The aim is to identify the thickness of a film with (100) faces for which the density of states near the Fermi level of W2MoSi6 (C2/m) equals 0.34 states/eV per atom to within 0.04 states/eV per atom. This is addressed by calculations with SIESTA at the PBEsol level. The crystal structures were relaxed beforehand with PBE. Runs are possible at 3.9, 7.9, 11.8 and 15.7 Å only, and no other settings were considered.

At 11.8 Å, a value of 0.46 states/eV per atom is obtained. With the value too high and the direction of change not yet known, a second setting, 15.7 Å, is tried. This gives 0.34 states/eV per atom. This is within the tolerance of the target, 0.34 states/eV per atom, and the search was ended after two runs.